Which of the 11 crystals that contain lanthanum reaches a band gap of 3.619 eV, within 0.100 eV? We answer this by calculating candidates one at a time with PBE in FLEUR. The crystal structures were relaxed beforehand with PBEsol, a different method from the one used for these values. The following table lists the mean atomic mass of each candidate, known before the search.

```
candidate              structure  mean atomic mass (u)
La2SO2                     P-3m1                 68.38
LaGdO3                      P3m1                 68.83
La2AlGa3Ni2                 Amm2                 78.92
LaIn2Ni                     Cmmm                106.81
LaAlO3          cubic perovskite                 42.78
La8TeSe2SO8                 C2/m                 77.84
La2Zn3Ni3PdGe3              P3m1                 81.20
Ba2LaNbO6                   C2/m                 60.25
LaBi                   rock salt                173.94
LaZnCo2Ni2                  Ama2                 73.26
BaLaScO4                    I4mm                 55.03
```

A useful guide comes from earlier results for crystals that contain lanthanum: where the mean atomic mass is higher, the band gap is mostly smaller.

1. The search begins with LaBi, with a band gap of 0.000 eV.
2. The result is below the target, which points to a crystal with a lower mean atomic mass. Next is LaIn2Ni (106.81 u), giving 0.000 eV.
3. The target lies higher, so we went to a crystal with a lower mean atomic mass: LaAlO3, at 42.78 u, which gives 3.551 eV.

The target is reached by LaAlO3, at 3.551 eV. In total the search took three runs.